The task is to find the biaxial strain in the (001) plane that brings the density of ScGa2InO6 (Cm) to 5.18 g/cm³ within 0.01 g/cm³. I use MACE-MPA-0 in MACE for each run. I can only carry out calculations at 0, +1, +2 and +3 % and at no other setting.

My first calculation is at 0 %, and the result is 5.24 g/cm³. +1 % is the next setting I try, because the value is too high and stretching a crystal usually lowers its density. It yields 5.18 g/cm³. This satisfies the tolerance, so no further run is needed.